### Which biaxial strain in the (001) plane brings Ti2Co3Rh3 (P-4m2) to the wanted volume per atom

I searched for the biaxial strain in the (001) plane at which the volume per atom of Ti2Co3Rh3 (P-4m2) is 12.975 Å³, give or take 0.009 Å³, using PBE in VASP. Only 0, +0.5, +1 and +1.5 % are available as settings for these runs.

Starting at 0 %, the calculation gave 12.922 Å³. With the current value too low, and given that stretching a crystal usually gives it more volume, the sensible next step was +0.5 %. It produced 12.979 Å³. Since that falls inside the tolerance, no further runs were needed. In total it took two runs. Exactly 12.975 Å³ should lie at about +0.465 %, interpolating between the runs.